# In search of the right biaxial strain in the (001) plane: the mean nearest-neighbour distance of Mg2TeSe (I-42d)

At which biaxial strain in the (001) plane does the mean nearest-neighbour distance of Mg2TeSe (I-42d) come to 2.644 Å, within 0.001 Å? I tried to answer this with vdW-DF-cx calculations in SIESTA 5.4.2. Only the following settings could be computed: -2.4, -1.2, 0, +1.2 and +2.4 %.

I began with −1.2 %, which gives 2.651 Å. So far the value was too high. It is well established that stretching a crystal usually moves its atoms apart, so the next setting to try was −2.4 %, and it gave 2.644 Å. This is within the tolerance, so the search is over.